Search among 9 crystals of two elements for a formation energy of −0.48 eV/atom, within 0.04 eV/atom. Each candidate is calculated separately with PW91, using VASP. Earlier calculations give the mean nearest-neighbour distance for each candidate, as listed below.

| candidate | structure | mean nearest-neighbour distance (Å) |
|---|---|---|
| WMo3 | P4/mmm | 2.7426 |
| AlNi | Cmcm | 2.4045 |
| Ni2As | P-62m | 2.3647 |
| V3Au | Pm-3n | 2.5091 |
| NbCu | NiAs type | 2.4906 |
| HfO2 | P2_1/c | 2.0800 |
| SiGe2 | I4/mmm | 2.7337 |
| NbSi2 | I4/mmm | 2.7029 |
| FePd | P4/mmm | 2.6887 |

In earlier results for crystals of two elements, the mean nearest-neighbour distance and the formation energy mostly rise together: a larger mean nearest-neighbour distance, a higher formation energy. This trend guides the search among the candidates.

For WMo3, the first candidate, the calculated formation energy is 0.00 eV/atom. Too high, so a smaller mean nearest-neighbour distance is chosen: FePd, at 2.6887 Å. Result: −0.03 eV/atom. To lower the result, V3Au is taken next, with a smaller mean nearest-neighbour distance of 2.5091 Å. It gives −0.05 eV/atom. Too high. Next is a crystal with a smaller mean nearest-neighbour distance, namely AlNi (2.4045 Å), which gives −0.47 eV/atom. The tolerance is met, and the search ends with this crystal.